We sought the biaxial strain in the (100) plane at which the volume per atom of Na6Sn2S7 (C2/c) reached 25.48 Å³ to within 0.01 Å³, using PBE calculations in VASP 6.6.1. The available runs covered -2.25, -1.5, -0.75 and 0 % and no other settings.

Starting at −1.5 %, we obtained 25.31 Å³. The value was too low. Since stretching a crystal usually gives it more volume, the next run used −0.75 %, which gave 25.39 Å³. Following a straight line through the previous two runs to about +0.09 %, we ran at the nearest setting, 0 %, and obtained 25.48 Å³. This met the target of 25.48 Å³ within the tolerance after three runs in total.

The runs described above are summarised below in chronological order.

| strain (%) | volume per atom (Å³) |
|---|---|
| −1.5 | 25.31 |
| −0.75 | 25.39 |
| 0 | 25.48 |